Our goal is a crystal with a maximum zone-centre phonon frequency without LO shift of 3573.87 cm⁻¹, allowing 100.00 cm⁻¹ either way. There are 10 crystals of space group C2 to choose from, and each calculation, done with PBE+D3(BJ) in the unnamed plane-wave code, covers one of them.

Each candidate's mean atomic mass is known in advance and listed here.

```
candidate  mean atomic mass (u)
SeS2                         48
P4S3O3                       27
LuYCl6                       60
NbI2O                        91
Bi4S3O3                      98
Sb4S3O3                      63
Bi4Te3O3                    127
Bi4Se3O3                    112
KLiH2O2                      13
As4S3O3                      44
```

To choose the next candidate, we use a trend from earlier results for crystals of space group C2: where the mean atomic mass is higher, the maximum zone-centre phonon frequency without LO shift is mostly lower.

We start with Sb4S3O3, which gives 571.91 cm⁻¹.

Since the result is too low, KLiH2O2 comes next. Its mean atomic mass of 13 u is lower. The calculation gives 3700.25 cm⁻¹.

Drawing a straight line through the last two points, we expect the target near a mean atomic mass of 15 u. The closest candidate left is P4S3O3, at 27 u. Its result is 777.45 cm⁻¹.

The search ends without finding a suitable crystal. By our rule and the values computed so far, the mean atomic mass should lie between 13 u and 27 u, yet none of the remaining candidates falls there. The closest result was for KLiH2O2, which gave 3700.25 cm⁻¹.